I looked for a crystal among 9 films with (010) faces that contain carbon with an electron affinity of 3.56 eV, within 0.10 eV, calculating the electron affinity for one candidate at a time with r2SCAN in GPAW 26.7.0. From earlier calculations, I have the following values of band gap for the candidates.

```
candidate,crystal structure,film,band gap (eV)
Si2GeC5(010),Cm,6.0 Å,0.572
CaC2(010),C2/c,6.1 Å,2.208
KSeCN(010),Pbcm,16.7 Å,4.187
CsCN(010),Amm2,14.4 Å,4.827
BaCSNCl(010),P2_1/m,7.0 Å,4.290
Al4CO4(010),Cmc2_1,8.6 Å,0.896
Si2GeSnC2(010),Cm,3.4 Å,1.582
CaCd2C3N6(010),C2/m,16.0 Å,2.870
KCSN(010),Pbcm,9.9 Å,4.712
```

Earlier results for films with (010) faces that contain carbon show that those with a larger band gap mostly have a smaller electron affinity. I used this to guide the choice of the next candidate. The first candidate is KSeCN(010), whose electron affinity comes out as 1.64 eV. Since the result falls short of the target, the next candidate has a smaller band gap. I took Si2GeSnC2(010) (1.582 eV) and obtained 3.60 eV. With this result, the crystal meets the target value 3.56 eV, and no further candidates were needed.